To locate the biaxial strain in the (11-20) plane that brings the minimum direct gap of AlInAsP (R3m) to 0.786 eV (tolerance 0.010 eV), we carried out a series of PBE calculations with the unnamed plane-wave code. Calculations are available only at the following settings: -0.8, 0, +0.8 and +1.6 %.

The first setting, 0 %, gives a value of 1.041 eV. As the result lies above the target and a single run does not indicate which way to proceed, we tried +1.6 %, which gives 0.785 eV. This agrees with the target of 0.786 eV within the tolerance, and the search ends after two runs.